The biaxial strain in the (0001) plane at which the minimum direct gap of ZnGeO3 (R-3) reaches 2.64 eV, within 0.04 eV, is determined from LDA+U calculations performed with Quantum ESPRESSO. Prior to these calculations, all structures were relaxed with r2SCAN. No settings other than -2.4, -1.2, 0, +1.2 and +2.4 % were available for the calculations.

A value of 2.83 eV results from the initial calculation at 0 %. The result is too high. Since a single run does not indicate which direction to take, a further calculation at +2.4 % is made, yielding 2.36 eV. From a straight line through the two most recent results, the target is expected at about +1.0 %. At +1.2 %, the nearest available setting, 2.66 eV is obtained. The result falls within the tolerance, and the search was terminated at this point.